**Screening crystals that contain indium for a chosen heat capacity at 300 K**

Goal: among 12 crystals that contain indium, a crystal with a heat capacity at 300 K of 25.32 J/(K·mol of atoms) (within 0.20 J/(K·mol of atoms)). Each candidate was run singly with PET-OMAD-S in UPET 0.3.1. The table below records the mean nearest-neighbour distance of the candidates, taken from earlier calculations.

```
candidate	mean nearest-neighbour distance (Å)
ZnGaInSe4 (I-4)	2.4587
GaIn3As3P (R3m)	2.5472
GaInF6 (R-3)	1.9223
In3BSb4 (P-43m)	2.5147
AlInSbAs (P3m1)	2.5603
AlGa2InP4 (P-42m)	2.3898
ScIn2N3 (P-3m1)	2.2829
Cs2InAgCl6 (Fm-3m)	2.7732
YInPd2 (Heusler)	2.8959
LiIn2Rh (Heusler)	2.7815
InAlN2 (I-42d)	1.9663
GaIn3As4 (P-43m)	2.5396
```

Previous results for crystals that contain indium had shown that the heat capacity at 300 K was mostly higher where the mean nearest-neighbour distance was larger. This was used to pick candidates.

1. The search began with ScIn2N3. Result: 21.05 J/(K·mol of atoms).
2. Result too low. Moved to a larger mean nearest-neighbour distance with LiIn2Rh (2.7815 Å): 23.82 J/(K·mol of atoms).
3. Too low, so a crystal with a larger mean nearest-neighbour distance was taken next: YInPd2 (mean nearest-neighbour distance 2.8959 Å). It gave 25.19 J/(K·mol of atoms).

That matched the target of 25.32 J/(K·mol of atoms) within the tolerance, and the search among crystals stopped here.